Screening antimony-doped crystals for a target change in volume per atom

The goal is a change in volume per atom of 0.564 %, within 0.100 %. We test 13 antimony-doped crystals one by one, using PBEsol in VASP 6.6.1. Earlier calculations provide the following values of distance to the site's neighbours.

| candidate | crystal structure | defect | mean distance to neighbours (Å) |
|---|---|---|---|
| Li4GeO4 | Cmcm | Sb-doped, cell of 36 atoms | 1.986 |
| Mg4TeSe3 | P-43m | Sb-doped, cell of 32 atoms | 2.792 |
| KMgAs | P6_3mc | Sb-doped, cell of 24 atoms | 2.762 |
| MgCu2SiS4 | Pmn2_1 | Sb-doped, cell of 32 atoms | 2.512 |
| Si9Ge | I-4 | Sb-doped, cell of 30 atoms | 2.576 |
| Al2Se3 | R3 | Sb-doped, cell of 40 atoms | 2.636 |
| Mg2ZnCdS4 | R3m | Sb-doped, cell of 32 atoms | 2.635 |
| ZnHg3Te4 | P-43m | Sb-doped, cell of 32 atoms | 2.680 |
| SiGe3O8 | Pmmm | Sb-doped, cell of 48 atoms | 1.981 |
| BaMg2Bi2 | P-3m1 | Sb-doped, cell of 30 atoms | 2.908 |
| Pb3TeSe2 | P-3m1 | Sb-doped, −1.5% biaxial strain in the (0001) plane, cell of 24 atoms | 3.116 |
| ZnCo2S4 | spinel | Sb-doped, cell of 28 atoms | 2.523 |
| ZrNi4Sn | F-43m | Sb-doped, cell of 24 atoms | 2.878 |

Among antimony-doped crystals, those with a larger distance to the site's neighbours mostly have a smaller change in volume per atom, according to earlier results. The search uses this trend.

1. The first candidate is Sb-doped BaMg2Bi2. Its change in volume per atom comes out at -0.435 %.
2. Since this is too low, a crystal with a smaller distance to the site's neighbours is taken next: Sb-doped ZnHg3Te4, with a distance to the site's neighbours of 2.680 Å, which gives -0.401 %.
3. Below the target, the search moves to a smaller distance to the site's neighbours and takes Sb-doped ZnCo2S4 (2.523 Å). This gives 3.920 %.
4. Linear estimate: a distance to the site's neighbours of about 2.645 Å. Nearest remaining candidate: Sb-doped Al2Se3, at 2.636 Å. Result: 2.129 %.

The search ended without a match. The results so far and the search rule place the wanted distance to the site's neighbours between 2.636 Å and 2.680 Å. No untried candidate falls in that range. The closest result was that of Sb-doped ZnHg3Te4, at -0.401 %.